## Finding the biaxial strain in its plane that gives GaIn5Se6 (single layer) a chosen mean nearest-neighbour distance

Here we want to know what biaxial strain in its plane brings the mean nearest-neighbour distance of GaIn5Se6 (single layer) to 2.619 Å, within a tolerance of 0.001 Å. Each step is a calculation with SevenNet-0 using SevenNet. For this question, the allowed settings are -1.5, -0.75, 0, +0.75 and +1.5 %. A run at any other setting is not possible.

At +0.75 %, the first run comes out at 2.640 Å. So far the value is too high. Since stretching a crystal usually moves its atoms apart, the next setting should lie on the side this points to, so we try 0 %. It gives 2.633 Å. From the last two runs, a linear estimate puts the target at roughly −1.50 %. We take −1.5 %, the nearest available setting, and obtain 2.619 Å. That is within the tolerance of the target, so the search is finished.